# Matching a wanted maximum zone-centre phonon frequency without LO shift within crystals of four elements

Which of 15 crystals of four elements has a maximum zone-centre phonon frequency without LO shift of 394.5 cm⁻¹, within 20.0 cm⁻¹? The maximum zone-centre phonon frequency without LO shift is calculated for one candidate at a time with PBE in CP2K. The table below gives the known mean atomic mass of every candidate.

<table>
<tr><th>candidate</th><th>structure</th><th>mean atomic mass (u)</th></tr>
<tr><td>SrLi3AlTe4</td><td>P-43m</td><td>71.76</td></tr>
<tr><td>NbAlCoRu</td><td>P4mm</td><td>69.97</td></tr>
<tr><td>SnPbSeS</td><td>P4/mmm</td><td>109.24</td></tr>
<tr><td>LuNbSi2O8</td><td>I-4m2</td><td>37.67</td></tr>
<tr><td>ZnSn2SeS2</td><td>P3m1</td><td>74.32</td></tr>
<tr><td>Zr2NbV2Re</td><td>C2/m</td><td>93.91</td></tr>
<tr><td>RbScCdN2</td><td>P-4m2</td><td>54.17</td></tr>
<tr><td>LaTiSO2</td><td>P4/mmm</td><td>50.17</td></tr>
<tr><td>TiSnPb2O6</td><td>Fm-3m</td><td>67.70</td></tr>
<tr><td>In4Sb2AsP</td><td>P3m1</td><td>101.09</td></tr>
<tr><td>Ni3SnPbS2</td><td>R-3m</td><td>80.87</td></tr>
<tr><td>HfTi3Si2Ge2</td><td>Pm</td><td>65.44</td></tr>
<tr><td>LiGaAgPt</td><td>F-43m</td><td>94.90</td></tr>
<tr><td>Al4AsP2N</td><td>R3m</td><td>32.35</td></tr>
<tr><td>Ba6SnPbO2</td><td>Fm-3m</td><td>118.19</td></tr>
</table>

Within crystals of four elements, earlier results link a higher mean atomic mass to a lower maximum zone-centre phonon frequency without LO shift in most cases. This points the search to the next candidate.

1. We begin with Ni3SnPbS2. Its maximum zone-centre phonon frequency without LO shift comes out as 359.5 cm⁻¹.
2. Too low. The next candidate should have a lower mean atomic mass, so we take SrLi3AlTe4 (71.76 u). Its result is 377.4 cm⁻¹.

With a value this close to the target of 394.5 cm⁻¹, this crystal is the answer, found after two runs.